We look for the shear strain between [0001] and [1-100] at which La5YO9 (P3m1) has a band gap of 3.796 eV (to within 0.005 eV), using PBE in SIESTA 5.4.2. Runs can be performed at 0, +2.25, +4.5 and +6.75 %, but not at any intermediate setting.

We start at 0 %, which gives 3.816 eV. The first run used an end setting of the range and gave a value that is too high, so only settings on one side remain. We therefore continue with +4.5 %, which gives 3.764 eV. Fitting a straight line to the last two runs gives about +1.7 %. Running at +2.25 %, the nearest setting, yields 3.795 eV. This lies within the tolerance, which completes the search.